This entry seeks the biaxial strain in the (001) plane at which Ta3Al5 (Pmmm) has a density of states near the Fermi level of 0.459 states/eV per atom. A deviation of 0.005 states/eV per atom is accepted. The runs use PBE in GPAW 26.7.0. Each run must use one of the settings -2, -1, 0, +1 and +2 %.

The search starts at +1 %. The value there is 0.530 states/eV per atom. This is too high. One run does not show which way to go. A second run at −1 % gives 0.480 states/eV per atom. A linear estimate from the last two runs puts the target near −1.8 %. The run is made at −2 %, the closest setting. The result is 0.461 states/eV per atom. This lies within the tolerance, and the search ends.